Which of 11 crystals with the zinc-blende structure has a density of 8.76 g/cm³, within 0.20 g/cm³? We calculated the density with revTPSS in VASP, one candidate at a time.

The mean atomic mass of each candidate is known and given in the table.

\begin{tabular}{lr}
\hline
candidate & mean atomic mass (u) \\
\hline
TaGe & 127 \\
AlSb & 74 \\
MgSe & 52 \\
CuI & 95 \\
CuSe & 71 \\
BeSe & 44 \\
AlN & 20 \\
MoC & 54 \\
AlP & 29 \\
SiC & 20 \\
AlAs & 51 \\
\hline
\end{tabular}

For crystals with the zinc-blende structure, earlier results show that the density is mostly higher where the mean atomic mass is higher. The search made use of this. We began with AlAs, which gives 3.68 g/cm³. To raise the result, we chose TaGe, whose mean atomic mass is higher (127 u). This gives 8.65 g/cm³. The result lies within the tolerance. This crystal is the one sought for a target of 8.76 g/cm³, found after two runs.